For Na2MgSn (P6_3/mmc), the question is which strain along [0001] under uniaxial stress gives a maximum zone-centre phonon frequency without LO shift of 212.0 cm⁻¹, with a tolerance of 0.3 cm⁻¹. The runs use PBEsol in VASP. Calculations are available only at -1, 0, +1 and +2 %.

At 0 %, the first calculation gives 211.5 cm⁻¹.
This is below the target. One run does not show which way to go, so a second run is made at -1 %. It gives 212.2 cm⁻¹.
This meets the target of 212.0 cm⁻¹ within the tolerance, which ends the search.
To hit exactly 212.0 cm⁻¹, interpolation between the runs suggests a setting of about -0.71 %.